Using SevenNet-0 in SevenNet 0.13.0, we look for the pressure that brings the lattice parameter a of Ga3InBiAs3 (Amm2) to 4.1647 Å, within 0.0060 Å. Now, runs can be done at 0, 1, 2, 3 and 4 GPa, but not at any other setting.

The first run is at 0 GPa, and it comes out at 4.2262 Å. What we have so far is too high. Physics helps here: pressure usually shortens the lattice parameters. Following that, the next setting is 2 GPa, and it gives 4.1624 Å. That is close enough, and with two runs made the search is finished. Between the runs, an interpolation puts the exact value of 4.1647 Å at about 1.93 GPa.